A wanted shear modulus among crystals of space group R3m

Which of 11 crystals of space group R3m has a shear modulus of 42.36 GPa, within 2.00 GPa? Candidates are calculated one by one with SevenNet-l3i5+D3(BJ) in SevenNet.

For each candidate, earlier calculations have already given the mean nearest-neighbour distance:

| candidate | mean nearest-neighbour distance (Å) |
|---|---|
| ZrSi4C5 | 1.9083 |
| Cs2PbI3Cl3 | 2.9994 |
| Al2AsP | 2.3798 |
| ZnSnSe2 | 2.5541 |
| Al3In2P5 | 2.4009 |
| TiSi4C5 | 1.8949 |
| MgZnAlGa3O8 | 1.9585 |
| Al5As3P2 | 2.3905 |
| KYI2F2 | 2.6341 |
| Cs2CdSeSO6 | 1.9814 |
| BiSbTe2Se | 3.0152 |

Among crystals of space group R3m, those with a larger mean nearest-neighbour distance mostly have a lower shear modulus, according to earlier results. The choice follows that.

Starting with Cs2PbI3Cl3 gives 3.88 GPa. Too low. A crystal with a smaller mean nearest-neighbour distance comes next: Al5As3P2, at 2.3905 Å. It gives 34.51 GPa. The last result is below the target, so the search moves to a smaller mean nearest-neighbour distance. Al2AsP, with 2.3798 Å, gives 35.49 GPa. To bring the value up, the next candidate has a smaller mean nearest-neighbour distance: Cs2CdSeSO6 (1.9814 Å). It returns 16.22 GPa. The rule of thumb fails for Cs2CdSeSO6, whose result drifted from the target. More than mean nearest-neighbour distance is at work. To bring the value up, the next candidate has a smaller mean nearest-neighbour distance: ZrSi4C5 (1.9083 Å). It returns 42.83 GPa. This is the crystal that was looked for.